To find where the volume per atom of AlGaO3 (R3m) equals 10.159 Å³ within 0.020 Å³, we vary the biaxial strain in the (0001) plane and calculate each setting with rev-vdW-DF2 in VASP. We compute this quantity only at 0, +0.5, +1 and +1.5 %.

The search begins at 0 %, which yields 10.337 Å³. Because the first run sits at an extreme setting and its value exceeds the target, every remaining candidate lies on one side. The next run uses +0.5 % and yields 10.286 Å³.

From a linear estimate, the target lies at about +1.75 %. The nearest setting we can use is +1.5 %, and it yields 9.995 Å³. A straight line through the last two runs reaches the target at about +0.94 %. The nearest available setting, +1 %, gives 10.171 Å³. This run satisfies the tolerance and completes the search.